## A crystal with the wanted maximum zone-centre phonon frequency without LO shift among crystals that contain zinc

Here is how I searched 11 crystals that contain zinc for a maximum zone-centre phonon frequency without LO shift of 668.0 cm⁻¹, within 20.0 cm⁻¹. The runs used PBEsol in the unnamed code, one candidate at a time.

From earlier calculations, the candidates have the following volumes per atom.

| candidate | structure | volume per atom (Å³) |
|---|---|---|
| Zn3AlInO6 | R3m | 11.4 |
| MgZnO2 | Cm | 11.8 |
| BaZnPdSb2 | P4/nmm | 24.4 |
| CaZnBiF | P4/nmm | 20.4 |
| ZnAlPSe | R3m | 21.3 |
| Ti2Zn | P6_3/mmc | 15.5 |
| La2ZnSiO6 | R-3 | 11.1 |
| Zn3Cd2SeS4 | R3m | 22.0 |
| ZnNiRu2 | P4/mmm | 12.6 |
| Zn4Se3O | R3m | 19.6 |
| ThZn2 | P6/mmm | 20.6 |

Earlier results help here. For crystals that contain zinc, those with a larger volume per atom mostly show a lower maximum zone-centre phonon frequency without LO shift. So the volume per atom guides the search. The first run was for ThZn2. It gave a maximum zone-centre phonon frequency without LO shift of 195.1 cm⁻¹. The value was too low, so the next candidate needed a smaller volume per atom. La2ZnSiO6 has 11.1 Å³. Its result was 743.8 cm⁻¹. A straight line through the two latest results hits the target at a volume per atom of about 12.4 Å³. The best match left is ZnNiRu2, at 12.6 Å³, and it gave 266.7 cm⁻¹. A linear estimate from the last two results points to a volume per atom near 11.3 Å³. The closest remaining candidate is Zn3AlInO6 (11.4 Å³). The result was 671.7 cm⁻¹. That matches 668.0 cm⁻¹ within the tolerance. This is the one. It took four runs.